**Controlling the ionisation energy of GaP (zinc blende) with the thickness of a film with (110) faces**

For GaP (zinc blende), we look for the thickness of a film with (110) faces that brings the ionisation energy to 5.406 eV, allowing a tolerance of 0.002 eV. Each run is a PW91 calculation in GPAW. Calculations can be run only at the settings 5.8, 7.7, 9.6 and 11.5 Å.

A first run at 7.7 Å gives a value of 5.454 eV. We are too high so far, but one point alone does not show the direction. A run at 11.5 Å gives 5.400 eV. With the target between the results at 7.7 Å and 11.5 Å, the next setting is 9.6 Å, which lies between them. There the value is 5.405 eV. The result is within the tolerance of the target value, so no further runs are needed. In total the search took three runs.